This report tracks a search for the shear strain between [11-20] and [1-100] that brings the mean nearest-neighbour distance of KNbO3 (R3m) to 2.0655 Å within 0.0004 Å, using r2SCAN in the unnamed code. Only the settings 0, +0.75, +1.5 and +2.25 % are available for runs.

The first run, at +1.5 %, gives 2.0604 Å. This is too low, and one run does not show which way to go, so a second run follows at 0 %. It gives 2.0654 Å. This is within tolerance of the target, so the search ends.